Which of 12 crystals that contain hafnium has a volume per atom of 16.4 Å³, within 0.5 Å³? Candidates are calculated one after another with r2SCAN in VASP 6.6.1. For each candidate, the known mean atomic mass is given in the following table.

| candidate | mean atomic mass (u) |
|---|---|
| HfV2 (cubic Laves) | 93.46 |
| ZrHf2C3 (P2/m) | 80.71 |
| HfTiC2 (P4/mmm) | 62.59 |
| BaHf2SnO6 (Pmm2) | 70.90 |
| HfSiO4 (Imm2) | 45.10 |
| Zr2HfTiN4 (P2/m) | 58.10 |
| Hf2V2Si3Ge (Pm) | 76.97 |
| HfPdGe2 (P4/mmm) | 107.54 |
| HfSnO4 (R-3m) | 60.20 |
| ZrHfSiGe (Pmmm) | 92.61 |
| Hf4ZnCdO10 (Amm2) | 65.73 |
| HfPbS3 (cubic perovskite) | 96.37 |

For crystals that contain hafnium, earlier calculations indicate that the volume per atom is mostly larger where the mean atomic mass is higher. Candidates are selected with this in mind.

A volume per atom of 24.1 Å³ is obtained for HfPbS3, the first candidate. Since the value is too high, HfTiC2 is calculated next for its lower mean atomic mass of 62.59 u. The result is 11.4 Å³. A straight line through the last two results puts the target at a mean atomic mass of about 75.89 u. Hf2V2Si3Ge comes nearest among those left (76.97 u) and gives 15.4 Å³. From a straight line through the two latest results, a mean atomic mass of about 80.56 u is expected. Of the remaining crystals, ZrHf2C3 (80.71 u) is nearest, giving 12.7 Å³. The value for ZrHf2C3 departs from the target despite the rule of thumb, indicating that the mean atomic mass is not decisive by itself. The search proceeds. Since the value is too low, HfV2 is calculated next for its higher mean atomic mass of 93.46 u. The result is 16.1 Å³. This matches 16.4 Å³ within the tolerance, so the search is concluded with this crystal.